## Selecting a crystal by maximum zone-centre phonon frequency without LO shift among crystals of space group Imm2

SevenNet-0 calculations in SevenNet 0.13.0 are run one candidate at a time to find which of 12 crystals of space group Imm2 has a maximum zone-centre phonon frequency without LO shift of 181.53 cm⁻¹, within 20.00 cm⁻¹.

Earlier calculations give the volume per atom for each candidate, as listed below.

| candidate | volume per atom (Å³) |
|---|---|
| NaLaHf2O6 | 13.5 |
| GaInCu2O4 | 12.8 |
| Al2Ga3Sb4As | 28.7 |
| BaRu2PbO6 | 13.1 |
| ScAu7Pt | 17.9 |
| TaNb3N4 | 11.0 |
| Si4Ge3Sn3 | 25.3 |
| GaIn2SbAs2 | 29.7 |
| Ti2Mo2CN | 12.7 |
| AlBi3O6 | 14.8 |
| Al3PN2 | 13.2 |
| Nb2CO | 11.5 |

Guiding the choice here is a trend from earlier results for crystals of space group Imm2, in which a larger volume per atom mostly comes with a lower maximum zone-centre phonon frequency without LO shift.

First, Nb2CO is calculated, giving 596.50 cm⁻¹. Too high. Next comes Si4Ge3Sn3, whose volume per atom is larger at 25.3 Å³, and it gives 390.16 cm⁻¹. GaIn2SbAs2 follows, as its volume per atom of 29.7 Å³ is larger and the last result was too high. The result is 197.40 cm⁻¹. This matches the target of 181.53 cm⁻¹ within the tolerance, and after three runs the crystal sought has been found.